Finding the strain along [001] under uniaxial stress that gives CuSe (Cmcm) a chosen density

Calculations with r2SCAN in GPAW 26.7.0 are used to find out at which strain along [001] under uniaxial stress the density of CuSe (Cmcm) equals 5.92 g/cm³, within 0.01 g/cm³. Only the following settings are available for runs: 0, +0.75, +1.5 and +2.25 %.

A first calculation at 0 % yields 5.98 g/cm³. The value so far is too high. Since stretching a crystal usually lowers its density, the next setting should be +1.5 %. The run at +1.5 % gives 5.92 g/cm³. That is within the tolerance, and the search is complete.